Determination of the pressure that yields a prescribed density in TaVS5 (I4mm)

Calculations with LDA in SIESTA 5.4.2 are used to find the pressure for which TaVS5 (I4mm) attains a density of 3.31 g/cm³, to within 0.01 g/cm³. The settings considered here are restricted to 0, 1, 2 and 3 GPa.

At 0 GPa, a value of 3.10 g/cm³ is obtained.
It is known that pressure raises the density. With the current value too low, the calculation was therefore repeated at 2 GPa, which yielded 3.22 g/cm³.
A straight line through the last two runs reaches the target at about 3.5 GPa. The nearest available setting, 3 GPa, gives 3.31 g/cm³.
The result is therefore sufficiently close to the target of 3.31 g/cm³, and no further runs were needed.